Among 10 crystals of space group P-3m1, which one has a longitudinal speed of sound of 7.555 km/s to within 0.100 km/s? We calculate the longitudinal speed of sound with MACE-MPA-0 in MACE, taking one candidate at a time. The mean atomic mass of each candidate is already known and is listed in the table below.

\begin{tabular}{lr}
\hline
candidate & mean atomic mass (u) \\
\hline
Al3RhIr2 & 95 \\
Sr2MgNb2PbO9 & 49 \\
Lu3Sb2S & 133 \\
Zr5NbN6 & 53 \\
In3Rh2 & 110 \\
Sn3SeS2 & 83 \\
YAl2InO6 & 35 \\
ZnCu2SnO4 & 47 \\
MnFe2 & 56 \\
CdCu2SnO4 & 53 \\
\hline
\end{tabular}

To guide the choice, we rely on earlier results for crystals of space group P-3m1: in these, a higher mean atomic mass is mostly found together with a lower longitudinal speed of sound.

For Sr2MgNb2PbO9, the first candidate, the calculation yields 6.064 km/s. This is too low, so the next candidate should have a lower mean atomic mass. We take YAl2InO6, with a mean atomic mass of 35 u, and obtain 7.535 km/s. With this value inside the tolerance, the search is complete after two runs, and this crystal is the one sought.